This search looks among 8 crystals of space group P4mm that contain oxygen for a band gap of 3.715 eV within 0.100 eV. Candidates are taken one by one, and each is calculated with LAK in VASP 6.6.1.

The table below gives the formation energy for each candidate, taken from earlier calculations.

```
candidate  formation energy (eV/atom)
HfTiPb2O6                       -2.81
WMoO6                           -2.28
Ti2SiPbO6                       -2.53
Ti2GePbO6                       -2.56
Ti2SnPbO6                       -2.62
TaNbP2O10                       -2.87
PbTiO3                          -2.69
ZrTiPb2O6                       -2.75
```

For crystals of space group P4mm that contain oxygen, earlier results suggest that the band gap is mostly smaller where the formation energy is higher. We use this as a guide.

1. First, Ti2SnPbO6 is calculated, with a result of 1.282 eV.
2. The result lies below the target, so we pick TaNbP2O10, whose formation energy of -2.87 eV/atom is lower. Its result is 3.720 eV.

With this result inside the tolerance, the search stops here, after two runs.